This section searches 10 crystals that contain hafnium for a volume per atom of 22.985 Å³, with a tolerance of 0.300 Å³. The calculations use HISS in the unnamed plane-wave code and proceed candidate by candidate. The mean atomic mass of every candidate is already known. The table lists it.

```
candidate         mean atomic mass (u)
Hf4C3O (Cmmm)                    95.75
Hf3TaSiGe (Aem2)                136.19
HfSnO4 (Cmmm)                    60.20
HfVSn2O8 (Immm)                  49.57
HfTaCN (R3m)                     96.36
HfMoSi (P-62m)                  100.84
HfTe (WC type)                  153.05
Hf3AlN (Cmcm)                   115.29
HfNb5B4 (P4/m)                   68.63
HfZnN2 (P3m1)                    67.97
```

The choice is guided by a trend seen in earlier results for crystals that contain hafnium. In these, the volume per atom is mostly larger where the mean atomic mass is higher. The first candidate is HfMoSi. Its volume per atom comes out as 16.272 Å³. The value lies below the target. A higher mean atomic mass is called for, and HfTe, at 153.05 u, gives 23.064 Å³. This lies within the tolerance. This crystal is the one that was sought.